We search 10 crystals of three elements for a band gap of 0.87 eV, within 0.06 eV, calculating one candidate at a time with RPBE in Quantum ESPRESSO 7.5. Before these calculations, the crystal structures had been relaxed with PBEsol. Below, the mean atomic mass is listed for each candidate. These values are already known.

```
candidate           mean atomic mass (u)
Al5As4P (R3m)                      46.56
WSiC2 (P3m1)                       58.99
VGaO4 (Cmmm)                       30.78
Mn3TeO6 (R3)                       38.84
GaInBi2 (R3m)                     150.63
TaAsO4 (Cmmm)                      53.31
LaCd2Ge2 (P-3m1)                  101.80
MgZnO2 (R3m)                       30.42
Sr3ReH7 (P6_3/mmc)                 41.47
In5As3P2 (C2)                      86.08
```

Within crystals of three elements, earlier results link a higher mean atomic mass to a smaller band gap in most cases. This points the search to the next candidate.

1. We begin with Sr3ReH7. Its band gap comes out as 1.01 eV.
2. Too high. The next candidate should have a higher mean atomic mass, so we take Al5As4P (46.56 u). Its result is 1.47 eV.
3. For Al5As4P the value went the wrong way, although the rule of thumb suggested otherwise. The mean atomic mass alone does not decide the outcome. To lower the result, we choose In5As3P2, whose mean atomic mass of 86.08 u is higher. The calculation gives 0.15 eV.
4. Based on a straight line through the last two values, the target lies at a mean atomic mass of approximately 64.52 u. The closest candidate not yet calculated is WSiC2, at 58.99 u, and its result is 0.00 eV.
5. Against the rule of thumb, WSiC2 lies further from the target. Other factors than the mean atomic mass play a part, and we go on. To raise the result, we choose TaAsO4, whose mean atomic mass of 53.31 u is lower. The calculation gives 0.88 eV.

This crystal is therefore the one sought, and the search ends after five runs.